### Search among crystals of space group P2_13 for a target minimum optical phonon frequency

A crystal with a minimum optical phonon frequency of 196 cm⁻¹, to within 6 cm⁻¹, is to be found among 10 crystals of space group P2_13. Each candidate is calculated in turn with PBE in SIESTA 5.4.2.

Values of the volume per atom from earlier calculations are given below for all candidates.

```
candidate	volume per atom (Å³)
NiSi	11.6
OsSi	13.8
PtSi	15.3
FeSi	11.1
RuSi	13.4
CoGe	12.6
IrSi	13.6
AlAg	17.2
CoSi	11.0
AlPt	15.0
```

Among crystals of space group P2_13, a larger volume per atom has mostly been found together with a lower minimum optical phonon frequency in earlier results, and the selection was guided accordingly.

First, IrSi is calculated, giving a minimum optical phonon frequency of 110 cm⁻¹. The last value lies below the target. Moving to a smaller volume per atom, CoSi (11.0 Å³) is calculated, and 193 cm⁻¹ is obtained. The target of 196 cm⁻¹ is matched within the tolerance by this crystal, and the search was closed after two runs.